**Which of the crystals that contain copper meets a set elastic constant C11**

Using UPET with PET-MAD-S 1.6, we calculate the elastic constant C11 of 12 crystals that contain copper one at a time, until one reaches 48.90 GPa within 4.00 GPa. The table below lists the volume per atom for each candidate, as known from earlier calculations.

\begin{tabular}{lr}
\hline
candidate & volume per atom (Å³) \\
\hline
TaNbCu6Te8 (P-42m) & 26.463 \\
CuHgPt2 (Heusler) & 15.788 \\
LaAl8Cu4 (I4/mmm) & 15.463 \\
TiZnCu2Se4 (I-42m) & 21.947 \\
NaHfCuN2 (P-4m2) & 15.531 \\
CuGePF (P4/mmm) & 14.859 \\
NbCu6Mo (P-6m2) & 12.944 \\
Sc4Zn2CuIr (R-3m) & 17.543 \\
Cs2CuBiBr6 (P4/mmm) & 34.841 \\
Ti2AlCu (I4/mmm) & 14.848 \\
Ti3Cu2W (P4/mmm) & 14.849 \\
ScCu (CsCl type) & 17.053 \\
\hline
\end{tabular}

For crystals that contain copper, earlier results mostly pair a larger volume per atom with a lower elastic constant C11. Candidates are picked with this in mind.

A first run on Ti2AlCu yields 170.89 GPa. Too high. Moving to a larger volume per atom, we try Cs2CuBiBr6 (34.841 Å³) and get 51.15 GPa. This crystal is the one sought, so the search ends after two runs.